This search looks for the pressure at which the volume per atom of AlGa2In2P5 (R3m) comes to 22.990 Å³, to within 0.020 Å³. MACE-MPA-0 calculations, run in MACE 0.3.16. Runs are possible only at 0, 0.5, 1 and 1.5 GPa.

At 1 GPa the result is 22.848 Å³.

Current result: too low. Because pressure lowers the volume per atom, 0.5 GPa is the setting to try next. The run gives 22.993 Å³. This is within tolerance of the target, so the search ends.